Question: at which strain along [11-20] under uniaxial stress does the minimum direct gap of Li2ZrN2 (P-3m1) reach 3.006 eV, within 0.004 eV? Calculations with LAK in VASP 6.6.1 answer it. Structures come from an earlier relaxation with PBEsol. Runs are possible only at -1, 0, +1 and +2 %.

A first run at 0 % yields 2.997 eV.
That is too low, and one run does not show which way to go, so a second run follows at +2 %: 3.017 eV.
The linear estimate from the last two runs is about +0.9 %, so the next run is at +1 %, the nearest setting: 3.008 eV.
This is within tolerance of the target, so the search ends.